**Selection of crystals that contain gallium by band gap**

The objective is to find, among 13 crystals that contain gallium, a crystal whose band gap is 2.96 eV within 0.20 eV. Each candidate is calculated separately with r2SCAN in VASP 6.6.1. Prior to these calculations, all structures were relaxed with PBE.

Known values of the mean atomic mass for the candidates are as follows.

| candidate | mean atomic mass (u) |
|---|---|
| Li2AlGaGe2 (P-4m2) | 42.64 |
| GdGaGe (P-6m2) | 99.87 |
| Ga2In2Sb2AsP (P1) | 89.81 |
| Al2GaIn2Sb5 (Cm) | 96.21 |
| Ga3SbAsP (Cm) | 72.80 |
| YGaO3 (R-3c) | 41.33 |
| Al2GaP2N (I-4m2) | 33.27 |
| GaInBiAs (P3m1) | 117.11 |
| AlGaIn2O4 (P-3m1) | 48.79 |
| GaIn10Pb (C2) | 118.76 |
| GaAl3As4 (P2/m) | 56.29 |
| GaHO2 (Pa-3) | 25.68 |
| La2AlGaO6 (R-3) | 47.05 |

Among crystals that contain gallium, a higher mean atomic mass has in earlier results mostly gone with a smaller band gap. The choice of candidates is guided accordingly.

A first calculation, for Al2GaP2N, gives 0.74 eV. With the result too low, a candidate with a lower mean atomic mass is selected, namely GaHO2 at 25.68 u. It yields 3.00 eV. This is the crystal that was sought, and the search ends.